### Finding the strain along [0001] under uniaxial stress that gives BP (wurtzite) a chosen longitudinal speed of sound

The longitudinal speed of sound of BP (wurtzite) depends on the strain along [0001] under uniaxial stress. We look for the strain along [0001] under uniaxial stress that gives 11.29 km/s, within 0.01 km/s. For this we run PBEsol calculations in Quantum ESPRESSO. Settings in between cannot be run. The allowed settings are 0, +1, +2 and +3 %.

The first setting tried is 0 %. It yields 11.37 km/s.

The first run used the setting at one end of the range, and its result was too high. Only settings on one side of it are left. The next run uses +2 %. It gives 11.22 km/s.

Draw a straight line through the last two results. It meets the target near +1.1 %. The closest setting we can use is +1 %, which gives 11.30 km/s.

The value lies within the tolerance. We stop after three runs.